**Matching a target minimum direct gap within films that contain strontium**

The aim is to find, among 11 films that contain strontium, a crystal whose minimum direct gap is within 0.2 eV of 1.7 eV. Each candidate is calculated in turn with PBEsol in VASP.

Previously calculated mean nearest-neighbour distances of the candidates are given in the table below.

```
candidate,crystal structure,film,mean nearest-neighbour distance (Å)
SrSnO2(010),P2_1/m,4.4 Å,2.14
SrCl2(010),Pnnm,6.6 Å,2.80
SrCa4S5(11-20),R-3m,6.1 Å,2.78
SrZn2Sb2(10-11),P-3m1,6.9 Å,2.73
BaSrTe2(110),–,"10 Å, Sr at the surface",3.28
Sr2TiSnO6(100),I4/m,8.4 Å,2.04
SrCaSi(001),Pnma,13.5 Å,3.03
SrF2(010),Pnma,3.8 Å,2.36
Sr2HfTiO6(100),I4/m,5.6 Å,2.00
BaSrHgAs2(11-20),P3m1,9.2 Å,2.84
Sr2TiO4(001),I4/mmm,18.8 Å,2.11
```

Previous results for films that contain strontium link a larger mean nearest-neighbour distance mostly to a smaller minimum direct gap, and the choice is based on this.

The first candidate, Sr2TiSnO6(100), gives 2.5 eV. Being too high, the result calls for a larger mean nearest-neighbour distance. SrSnO2(010), with 2.14 Å, gives 2.2 eV. A straight line through the last two points gives a mean nearest-neighbour distance of about 2.31 Å. We take SrF2(010), whose mean nearest-neighbour distance of 2.36 Å is nearest among those left, and obtain 6.9 eV. Contrary to the rule of thumb, the result moved away from the target with SrF2(010). Factors other than the mean nearest-neighbour distance play a role, and we go on. Since the result is too high, we turn to a larger mean nearest-neighbour distance and take BaSrTe2(110) (3.28 Å). It gives 1.8 eV. This result is within tolerance of the target, so this is the crystal sought.